Screening of crystals that contain selenium by band gap

Calculations with PBE in GPAW were made, one candidate at a time, to find which of 13 crystals that contain selenium had a band gap of 0.41 eV within 0.10 eV.

For each candidate the formation energy was known from earlier calculations, as listed in the following table.

```
candidate	structure	formation energy (eV/atom)
SnPbSeS	R3m	-0.481
InTlCu2Se2S2	C2	-0.355
BaCaCu2Se4	P4/mmm	-0.956
KCrSe2	R-3m	-0.835
Ta2Se5	Cmmm	-0.388
Zn5CdSe2S4	P3m1	-0.743
Be6TeSe5	Cm	-0.711
Li4SeS	R-3m	-1.304
GaInSe2	P2/m	-0.408
Cs2GaBSe6	P2_1	-0.695
MgSn2Pb2Te2Se3	Cm	-0.520
PtSnSe4	Imma	-0.378
Sn2TeSe	P4/mmm	-0.321
```

Among crystals that contain selenium, earlier results had shown that the band gap was mostly smaller where the formation energy was higher. The candidates were picked with this in mind.

First, Zn5CdSe2S4 was calculated: 1.28 eV. This was too high, so a crystal with a higher formation energy came next: SnPbSeS, whose formation energy was −0.481 eV/atom. It gave 0.15 eV. By a straight line through the last two points, the target lay at a formation energy of about −0.541 eV/atom. Among the remaining candidates MgSn2Pb2Te2Se3 was nearest (−0.520 eV/atom) and gave 0.41 eV. Its result matched 0.41 eV within the tolerance, which made it the crystal looked for.